The task is to find the pressure that brings the lattice parameter a of Na2Au2TeSe (P4mm) to 4.3295 Å, within 0.0030 Å. Each run is an r2SCAN calculation in the unnamed plane-wave code. Runs are available only at 0, 0.5, 1 and 1.5 GPa.

First run: at 0 GPa, the result is 4.3714 Å. So far the value is too high. We know that pressure usually shortens the lattice parameters. The search therefore moves to 0.5 GPa. The result is 4.3498 Å. A straight line through the last two runs reaches the target at about 0.97 GPa. The nearest available setting is 1 GPa. It gives 4.3299 Å. This meets the target within the tolerance. The search took three runs.